**Search over the share of Bi replaced by Sb for a specified density in Bi6Te3Se4S2 (P-1)**

At what share of Bi replaced by Sb does the density of Bi6Te3Se4S2 (P-1) reach 6.305 g/cm³, to within 0.070 g/cm³? This is answered with a series of PET-OMat-S+D3(BJ) calculations in UPET 0.3.1. No intermediate settings are available, as runs are limited to 0, 33.3, 50 and 83.3 %.

The search begins with a run at 0 %. The result is 7.605 g/cm³.

The first run used a setting at the end of the available range, and its result was too high. Only settings on one side therefore remain, and the next to try is 33.3 %, which gives 7.084 g/cm³.

A linear estimate from the last two results puts the target at roughly 83 %, so the next run is at 83.3 %. It gives 6.258 g/cm³.

With this value inside the tolerance, the workflow finishes.